We searched 11 crystals of space group Pm for a minimum direct gap of 1.2 eV (tolerance 0.1 eV), calculating one candidate after another with PBE+D3(BJ) in GPAW.

The table lists the known mean atomic mass of every candidate.

```
candidate   mean atomic mass (u)
ZrHfS6                     57.76
Hf2TiSnS8                  65.00
Bi4Te3Se2S                140.87
CrMoSO5                    32.50
SbAsF6                     38.83
Mo4Te5S3                   93.17
Mo4Se7S                    80.72
Sb4Te3Se3                 110.68
Mo4TeSe7                   88.68
CrMoO6                     30.49
GeSn3Se3S5                 68.83
```

For crystals of space group Pm, earlier results show that a higher mean atomic mass mostly goes with a smaller minimum direct gap. The choice of candidate follows this.

1. The search starts with GeSn3Se3S5, giving 0.6 eV.
2. The result is below the target, so we moved to ZrHfS6, whose mean atomic mass is lower at 57.76 u. It gives 1.1 eV.

This crystal matches the target of 1.2 eV, and the search stops.